Candidate search for a specified band gap among crystals that contain phosphorus

This search looked for a crystal among 14 crystals that contain phosphorus whose band gap was 1.053 eV to within 0.070 eV. Each candidate was calculated separately with MS2 in VASP. The geometries had been relaxed with a different method, PBE, prior to these calculations. The candidates and their known mean atomic mass were as follows.

```json
[
  {"candidate": "AlInP2", "structure": "R3m", "mean atomic mass (u)": 51},
  {"candidate": "In2AsP", "structure": "P2_1/m", "mean atomic mass (u)": 84},
  {"candidate": "Al3Ga2InP6", "structure": "Cm", "mean atomic mass (u)": 43},
  {"candidate": "In4Au3P7", "structure": "R3m", "mean atomic mass (u)": 91},
  {"candidate": "In3AsP2", "structure": "C222", "mean atomic mass (u)": 80},
  {"candidate": "Al4As3P", "structure": "Pmm2", "mean atomic mass (u)": 45},
  {"candidate": "AlInAsP", "structure": "Pm", "mean atomic mass (u)": 62},
  {"candidate": "In3AsP2", "structure": "C222_1", "mean atomic mass (u)": 80},
  {"candidate": "AlGaIn2P4", "structure": "P3m1", "mean atomic mass (u)": 56},
  {"candidate": "ZrHfPtP", "structure": "P2_1/m", "mean atomic mass (u)": 124},
  {"candidate": "GaInP2", "structure": "R3m", "mean atomic mass (u)": 62},
  {"candidate": "InP", "structure": "wurtzite", "mean atomic mass (u)": 73},
  {"candidate": "BaPd2SbP", "structure": "P4mm", "mean atomic mass (u)": 101},
  {"candidate": "BSbP2", "structure": "R3m", "mean atomic mass (u)": 49}
]
```

Earlier results for crystals that contain phosphorus showed that those with a higher mean atomic mass mostly had a smaller band gap. This guided the choice of candidates.

The first candidate was BaPd2SbP, with a band gap of 0.000 eV. Since the last result fell short of the target, GaInP2 was tried next, as its mean atomic mass of 62 u was lower. It gave 0.951 eV. A straight line through the last two results put the target at a mean atomic mass of about 58 u. Of the remaining candidates, AlGaIn2P4 came nearest, with 56 u, and it gave 1.087 eV. Its result lay close enough to the target of 1.053 eV, so this was the crystal that was looked for.